This section determines the strain along [1-100] under uniaxial stress that gives Bi2Sb2Se3S3 (R3m) a volume per atom of 26.649 Å³, within 0.007 Å³, from revPBE+D3 calculations in SIESTA. The available settings are limited to 0, +0.5, +1 and +1.5 %.

At +0.5 %, the first calculation yields 26.591 Å³.

The current value is too low. Since stretching a crystal usually gives it more volume, the next run uses +1.5 % and gives 26.662 Å³.

The target lies between the results at +0.5 % and +1.5 %, so we next run +1 %, which lies between them. It gives 26.625 Å³.

The search ends without a match. The neighbouring settings +1 % and +1.5 % bracket the target of 26.649 Å³, yet both results lie outside the tolerance. +1.5 % comes closest, at 26.662 Å³, and a straight line between the two results crosses the target near +1.32 %.